Using GPAW 26.7.0 with LDA, we change the strain along [001] under uniaxial stress for AgAsO2 (C2) until its minimum direct gap lies within 0.005 eV of 2.437 eV. Relaxation of the structures had been done earlier, with PBEsol. Runs can be done only at 0, +0.5, +1 and +1.5 %.

The run at 0 % comes first and returns 2.451 eV. Since the first run, at an extreme setting, came out too high, the search can only move in one direction. +0.5 % is next and yields 2.436 eV. That meets the target 2.437 eV within the tolerance. Search complete after two runs. For exactly 2.437 eV, interpolation between the runs suggests about +0.467 %.